To find the biaxial strain in the (100) plane at which WMo5 (C2/m) has a mean nearest-neighbour distance of 2.7143 Å, within 0.0050 Å, a series of MACE-MPA-0 calculations was run in MACE. Runs can be performed at 0, +1, +2 and +3 %, and at no settings in between.

The first run, at 0 %, gives 2.7311 Å. The opening run sat at one end of the available settings, and the value it produced was too high. The remaining candidates all lie on one side, so +2 % comes next. Its result is 2.6800 Å.

According to a straight line through the previous two runs, the target lies at about +0.7 %. At +1 %, the setting closest to this, the calculation gives 2.7049 Å. Both neighbouring settings, 0 % and +1 %, miss the tolerance, although the target of 2.7143 Å lies between their results. The search therefore reports +1 % as the closest, with 2.7049 Å. Interpolating linearly between the two results gives an estimate of about +0.6 %.

The runs discussed above are summarized below, listed in the sequence in which they were made.

```json
[
  {"strain (%)": 0, "mean nearest-neighbour distance (Å)": 2.7311},
  {"strain (%)": 2, "mean nearest-neighbour distance (Å)": 2.6800},
  {"strain (%)": 1, "mean nearest-neighbour distance (Å)": 2.7049}
]
```